Which of 13 crystals that contain titanium has a band gap of 3.042 eV, within 0.200 eV? We calculate band gap for one candidate at a time, at the rSCAN level with VASP.

For each candidate, the mean nearest-neighbour distance from earlier calculations is shown below.

```
candidate	structure	mean nearest-neighbour distance (Å)
TiSi2O6	C222	1.6335
Ti2SnPb3O9	Pm	2.0322
TiTa3Si4	Pm-3m	2.5587
TiAl10W	P312	2.7508
TiN	rock salt	2.1155
ZrTiGe2O6	I4mm	1.9485
TiMoN2	Pmm2	2.1429
TiSiO4	Pmc2_1	1.6771
Ti4PdPt3Sn4	P-43m	2.6624
TiSnPb2O6	P4/mmm	2.1313
ZrTiO4	P-4m2	1.9849
TiTaC2	R-3m	2.1940
Ti3Nb2N5	R-3m	2.1302
```

For crystals that contain titanium, earlier results show that a larger mean nearest-neighbour distance mostly goes with a smaller band gap. This trend guides the choice of the next candidate.

For TiAl10W, the first candidate, the calculated band gap is 0.000 eV. Since the value is too low, TiMoN2 is tried next, having a smaller mean nearest-neighbour distance of 2.1429 Å. It yields 0.000 eV. A smaller mean nearest-neighbour distance is needed, and TiSi2O6 (1.6335 Å) is calculated next, returning 4.608 eV. A straight line through the last two results puts the target at a mean nearest-neighbour distance of about 1.8066 Å. Closest among those left is TiSiO4 (1.6771 Å), which gives 4.128 eV. A larger mean nearest-neighbour distance is needed, and ZrTiGe2O6 (1.9485 Å) is calculated next, returning 1.833 eV. Combining the completed calculations with the search criterion places the mean nearest-neighbour distance of the sought crystal between 1.6771 Å and 1.9485 Å. None of the untested candidates lies within this window. Among the crystals computed so far, TiSiO4 came closest, with 4.128 eV.